# Finding a target mean nearest-neighbour distance among crystals of space group Pmmm

Calculations with PBEsol in VASP are used to identify which of 11 crystals of space group Pmmm has a mean nearest-neighbour distance of 2.4474 Å, to within 0.0400 Å. They are done one candidate at a time. The following table gives the known mean atomic mass of every candidate.

| candidate | mean atomic mass (u) |
|---|---|
| HfTiNbVO8 | 41.5 |
| Hf2TaVSi4 | 87.7 |
| HfSn3Se8 | 97.2 |
| GaCdCu | 81.9 |
| Pb4SeS3 | 125.5 |
| CoNi8Pt3 | 92.8 |
| Ba2YCu3O7 | 51.2 |
| Y3Sc4GaN8 | 39.3 |
| HfTiB4 | 44.9 |
| Cs2GeSnI4Br2 | 112.5 |
| Ti4CN3 | 30.7 |

For crystals of space group Pmmm, earlier results indicate that a higher mean atomic mass mostly goes with a larger mean nearest-neighbour distance, and the choice of candidates is guided by this.

The first candidate is HfTiB4, and its mean nearest-neighbour distance comes out as 1.9772 Å. Since the value lies below the target, GaCdCu follows, with its higher mean atomic mass of 81.9 u. It yields 2.5624 Å. This is too high, so a crystal with a lower mean atomic mass is chosen next: Ba2YCu3O7, with a mean atomic mass of 51.2 u. It gives 2.0739 Å. After three runs, the search ends without a match. The results so far, together with the rule that guided the search, place the wanted crystal at a mean atomic mass between 51.2 u and 81.9 u, yet none of the remaining candidates falls within that interval. The closest result was obtained for GaCdCu, at 2.5624 Å.